Here we search for the share of Br replaced by I that brings the transverse speed of sound of K2PtBr4 (P4/mmm) to 1.114 km/s, to within 0.006 km/s. Each trial is a calculation with PBEsol in VASP 6.6.1. Only 25, 50, 75 and 100 % are available as settings for the runs, and any answer must be chosen from among them.

We begin with a first run at 50 %, which gives 1.156 km/s.
This is too high, but from a single run we cannot yet tell which way to go, so we make a second run at 100 %. It gives 1.085 km/s.
From a linear estimate based on the latest two runs, the target should be reached at about 80 %. We choose 75 % as the nearest setting and obtain 1.118 km/s.
This is close enough to 1.114 km/s to count as a match, so no further runs are needed. In total we made three runs.